The question here is which of 9 crystals that contain rubidium has a minimum direct gap of 2.54 eV, to within 0.08 eV. I calculated the minimum direct gap of the candidates one after another with r2SCAN, using the unnamed code.

From earlier calculations, I compiled the mean nearest-neighbour distance of all candidates, as listed below.

```
candidate              mean nearest-neighbour distance (Å)
RbLiSe (half-Heusler)                                3.190
RbGaSbH (P3m1)                                       2.167
Rb3As (P6_3/mmc)                                     3.533
RbCa2Nb3O10 (P4/mmm)                                 2.061
Rb2PbO3 (Cmcm)                                       2.326
Rb2P3 (Fmmm)                                         2.701
Rb4CdAsP (R3m)                                       3.039
RbLiTaNbO6 (R3m)                                     2.001
RbKAs2F12 (P-1)                                      1.887
```

The choice of candidates was guided by earlier results for crystals that contain rubidium, in which a larger mean nearest-neighbour distance was mostly accompanied by a smaller minimum direct gap.

The first candidate was RbLiTaNbO6, for which I obtained a minimum direct gap of 3.02 eV. Since the result is above the target, the next candidate was RbGaSbH, with a larger mean nearest-neighbour distance of 2.167 Å. This gave 1.04 eV. Drawing a straight line through the two most recent points, I expect the target at a mean nearest-neighbour distance of roughly 2.041 Å. I therefore calculated RbCa2Nb3O10, whose mean nearest-neighbour distance of 2.061 Å is the closest left, and obtained 2.53 eV. This agrees with 2.54 eV within the tolerance, so no further candidates needed to be examined.